Task: find the biaxial strain in the (100) plane that brings the in-plane stress of Ge2TeS (Pm) to -1.2 GPa. The result may deviate by 0.1 GPa. We compute with PBE in VASP. Only the following settings can be computed: -1.6, -0.8, +0.8 and +1.6 %.

We start at -0.8 %. The result is -0.5 GPa.

The value so far is too high. We know that more stretching needs more tensile stress. The next setting is therefore -1.6 %. It gives -1.2 GPa. This matches the target of -1.2 GPa within the tolerance. The search ends after two runs.